The aim is to find which of 12 crystals of three elements has a longitudinal speed of sound of 5.03 km/s, within 0.20 km/s. The longitudinal speed of sound is calculated for one candidate at a time with MACE-MPA-0 in MACE. The following table gives the known mean atomic mass of every candidate.

| candidate | structure | mean atomic mass (u) |
|---|---|---|
| Eu3CoO4 | Pm-3m | 72 |
| TaV2N3 | P-6m2 | 54 |
| Ag8SbAs3 | Amm2 | 101 |
| Zr3Ta2Si3 | P6_3/mcm | 90 |
| Zr2HO3 | Pn-3m | 39 |
| Si5Ge3Sn2 | R3m | 60 |
| Zr4NbN5 | I4/mmm | 53 |
| HfW3Se8 | P1 | 113 |
| MgSnS2 | P4/mmm | 52 |
| TaRuSe4 | P2_1/c | 100 |
| LaInAu | P-62m | 150 |
| Al3RhIr2 | P-3m1 | 95 |

Among crystals of three elements, a higher mean atomic mass has mostly gone together with a lower longitudinal speed of sound in earlier results, and the choice was made accordingly.

The first calculation is for Zr2HO3 and gives 7.35 km/s. Since the value is too high, the next candidate should have a higher mean atomic mass. Zr3Ta2Si3 (90 u) is chosen and gives 5.80 km/s. A straight line through the last two results puts the target at a mean atomic mass of about 115 u. Of the candidates left, HfW3Se8 comes nearest, with 113 u, and it gives 3.69 km/s. A straight line through the last two results puts the target at a mean atomic mass of about 98 u. Of the crystals left, TaRuSe4 comes nearest, at 100 u, and gives 4.91 km/s. The result matches the target of 5.03 km/s, so this is the crystal sought. The search took four runs.